Here we search for one setting. What share of As replaced by Sb brings the volume per atom of AlInAsP (P3m1) to 25.0 Å³? We accept any result within 0.2 Å³. The runs use the unnamed code with PBE. Runs are possible at 0, 33.3, 66.7 and 100 %, and at no other setting.

First try: 66.7 %. This gives 26.9 Å³. Too high. We need a second point to see which way the value moves. At 33.3 % it is 25.8 Å³. A linear estimate from the last two runs puts the target near 9 %. We take the closest setting we have, 0 %. The result is 24.9 Å³. That meets the tolerance. No further runs are needed.